Calculations with vdW-DF-cx in SIESTA 5.4.2 are used to identify which of 12 crystals that contain cobalt has a density of 8.45 g/cm³, to within 0.20 g/cm³. They are done one candidate at a time.

The mean atomic mass is already known for each candidate and is listed below.

| candidate | structure | mean atomic mass (u) |
|---|---|---|
| ZrCo6Si2Ge4 | P-6m2 | 60.89 |
| MnCo | CsCl type | 56.94 |
| CoPd2PtSi4 | Pm | 72.40 |
| Co2Rh | CdI2 type | 73.59 |
| CoNiSi4 | R-3m | 38.33 |
| Ti2CoPtSi4 | Pm | 57.76 |
| GaCo | CsCl type | 64.33 |
| MgCoF4 | Cmmm | 26.54 |
| FeCoNiPd | Pmmm | 69.97 |
| TiCo6Si2Ge4 | P-6m2 | 57.55 |
| CrCoO3 | R3c | 31.79 |
| CoCuO2 | R-3m | 38.62 |

Earlier results for crystals that contain cobalt show that those with a higher mean atomic mass mostly have a higher density. This guides the choice of the next candidate.

Starting with Ti2CoPtSi4, the density is found to be 6.74 g/cm³.

Too low. We move to a higher mean atomic mass and take CoPd2PtSi4, whose mean atomic mass is 72.40 u. The result is 8.52 g/cm³.

With this value the target of 8.45 g/cm³ is met within the tolerance, and this crystal is taken as the one sought.